At which pressure does the mean nearest-neighbour distance of Zr3Al (Cu3Au type) reach 3.075 Å, within 0.003 Å? This is answered with r2SCAN calculations in the unnamed plane-wave code. The accessible settings are limited to 0, 2, 4, 6 and 8 GPa, and no intermediate values can be run.

The search starts at 0 GPa, which gives 3.094 Å.
At this stage the value is too high. Given that pressure usually brings the atoms closer together, 2 GPa is the setting to try next, and it gives 3.075 Å.
The search is complete, since this value is within the tolerance.